Target: a density of states near the Fermi level of 1.005 states/eV per atom for Zr2Cu (C2/m), within 0.003 states/eV per atom. Setting to vary: share of Zr replaced by Hf. Each value is calculated with PBEsol in GPAW 26.7.0. Only 0, 25, 50, 75 and 100 % can be used as settings.

Starting at 0 % gives 1.012 states/eV per atom. The first run used the setting at one end of the range, and its value came out too high. Only settings on one side remain, so 25 % is next. It gives 1.004 states/eV per atom. Close enough. The search stops after two runs. To hit 1.005 states/eV per atom exactly, the setting would be about 21.9 %. This is an interpolation between the runs.